**Selecting the biaxial strain in the (0001) plane for a given volume per atom in Sb2Te3 (R-3m)**

At which biaxial strain in the (0001) plane does the volume per atom of Sb2Te3 (R-3m) come to 30.51 Å³, within a tolerance of 0.07 Å³? Calculations with LDA, carried out in CP2K, are used to answer this. Runs were possible at -4.5, -3, -1.5 and 0 % only, and the discussion below is confined to these settings.

The search begins at -1.5 %, where the result is 30.96 Å³.

At -4.5 %, the calculation gives 30.06 Å³. This setting was selected because the preceding value was too high and because stretching a crystal usually gives it more volume.

From the last two runs, a linear estimate gives about -3.0 %. Of the available settings, -3 % lies closest, and it yields 30.54 Å³.

With this result, the target of 30.51 Å³ is met within the tolerance, and the search concludes after three runs.